This section determines the pressure that gives Na3ScAs2 (Cmmm) a lattice parameter c of 3.563 Å, within 0.010 Å, from r2SCAN calculations in the unnamed plane-wave code. The available settings are limited to 0, 2, 4 and 8 GPa.

At 0 GPa, the first calculation yields 3.729 Å. The current value is too high. Since pressure usually shortens the lattice parameters, the next run uses 2 GPa and gives 3.637 Å. From a straight line through the two most recent runs, the target lies at roughly 3.6 GPa. At 4 GPa, the closest available setting, we find 3.565 Å. This value is within the tolerance, which ends the search.